**A search over strain along [1-100] under uniaxial stress for the wanted minimum direct gap of Si (P6_3/mmc)**

The goal is a minimum direct gap of 0.844 eV for Si (P6_3/mmc), within 0.007 eV. We look for the strain along [1-100] under uniaxial stress that gives it. The runs use PBEsol in Quantum ESPRESSO 7.5. The catch is that runs exist for -0.5, 0, +0.5 and +1 % and for nothing in between.

Start with -0.5 %. The value comes out at 0.974 eV.

With the extreme setting yielding an excessive value in the first run, the remaining candidates all lie on a single side. The subsequent calculation at 0 % returns 0.972 eV.

Right direction, too small a step. We push on to +1 %. The result is 0.844 eV.

That is close enough to the target. The search took three runs.